The aim is a mean nearest-neighbour distance of 2.5192 Å for AlNi (R-3m), within 0.0006 Å, by changing the biaxial strain in the (0001) plane. Each setting was calculated with PBE, using GPAW. One thing to be aware of is that the setting cannot be varied freely. Runs are possible at 0, +1.5, +3 and +4.5 % and at no other values.

The first run, at 0 %, gives 2.5112 Å.

The current result is too low, and stretching a crystal usually moves its atoms apart. Putting those two together, the next setting to try was +1.5 %. It gave 2.5141 Å.

A straight line through the last two runs reaches the target at about +4.1 %. The nearest setting available is +4.5 %, which gives 2.5203 Å.

Between +1.5 % and +4.5 % lies the target, and +3 % lies between them as well. At +3 % the value is 2.5173 Å.

No setting hits the target. The results for +3 % and +4.5 %, which are neighbours in the range, bracket 2.5192 Å, but neither is within the tolerance. The closer of the two is +4.5 %, at 2.5203 Å. A straight line between them reaches 2.5192 Å at about +3.9 %.